The aim is to identify the strain along [0001] under uniaxial stress for which the density of SiC (wurtzite) equals 3.21 g/cm³ to within 0.01 g/cm³. This is addressed by calculations with VASP at the PBE level. Runs are possible at -3, -1.5, 0, +1.5 and +3 % only, and no other settings were considered.

The search is started at +1.5 %, which yields 3.13 g/cm³. The last value was found to be too low. This points to the side of 0 %, because stretching a crystal usually lowers its density, and a value of 3.17 g/cm³ was obtained with that setting. Assuming a linear dependence between the last two points, the target would be reached at about -1.5 %. At -1.5 %, the nearest setting available, 3.21 g/cm³ is obtained. The result therefore agrees with the target of 3.21 g/cm³ within the tolerance, so no further runs were made. In total, three runs were required.